### Mean nearest-neighbour distance of Li3Bi (Fm-3m) as a function of strain along [111] under uniaxial stress

At which strain along [111] under uniaxial stress does the mean nearest-neighbour distance of Li3Bi (Fm-3m) come to 2.87 Å, within 0.01 Å? Calculations with r2SCAN in GPAW 26.7.0 give the answer. Calculations are available only at the following settings: -2.25, -1.5, -0.75 and 0 %.

A first calculation at 0 % yields 2.91 Å. We know that stretching a crystal usually moves its atoms apart. With the value too high, the next run uses -0.75 % and gives 2.89 Å.

A straight line through the last two runs reaches the target at about -1.50 %. The nearest setting available is -1.5 %, which gives 2.87 Å. Since this is within the tolerance, the search is complete.